**LaLuAl2O6 (I-42m): finding the right biaxial strain in the (001) plane for a target minimum direct gap**

What biaxial strain in the (001) plane puts the minimum direct gap of LaLuAl2O6 (I-42m) at 4.59 eV? Within 0.01 eV is good enough. We try settings one by one with r2SCAN in VASP 6.6.1. We can't pick any setting we like. We can run at 0, +1, +2 and +3 %, and only there.

Start with +2 %. It comes out at 4.51 eV. That's too low. One run doesn't tell us which way to go. So we try 0 % next. It gives 4.35 eV. Put a straight line through those two points. The target sits at roughly +3.0 %. We run +3 %, the nearest setting, and get 4.59 eV. That is close enough to 4.59 eV. The search is done after three runs.